# Selecting from crystals of three elements by minimum direct gap

Among 11 crystals of three elements, one with a minimum direct gap of 0.96 eV, within 0.09 eV, is sought. Candidates are calculated one at a time with MS2 in GPAW 26.7.0. The calculations start from structures relaxed earlier with PBE.

Each candidate's mean atomic mass, known beforehand, is given below.

```
candidate,structure,mean atomic mass (u)
CsPbBr3,cubic perovskite,116.0
GaAlSb2,R3m,85.1
NaIO4,I4_1/a,35.6
KAu3O2,P-3m1,110.3
Al3SbP2,Imm2,44.1
AlInAs2,R3m,72.9
SrSc2Si2,P4mm,46.7
Ga4SbAs3,P-43m,78.2
Na2ZnS2,P2_1/c,35.1
SiSnC2,P-4m2,42.7
AlInAs2,P-4m2,72.9
```

Earlier results for crystals of three elements show that those with a higher mean atomic mass mostly have a smaller minimum direct gap. The choice of candidate follows this rule. The search starts with NaIO4, which gives 2.68 eV. Since the result is too high, GaAlSb2 is taken next, with its higher mean atomic mass of 85.1 u. It gives 0.50 eV. This result is too low, so a crystal with a lower mean atomic mass is taken next: AlInAs2 (R3m), with a mean atomic mass of 72.9 u. It gives 0.81 eV. Since the result is too low, Al3SbP2 is taken next, with its lower mean atomic mass of 44.1 u. It gives 1.07 eV. A straight line through the last two results puts the target at a mean atomic mass of about 56.3 u. Of the crystals left, SrSc2Si2 comes nearest, at 46.7 u, and gives 0.91 eV. With this value inside the tolerance, the search is complete after five runs.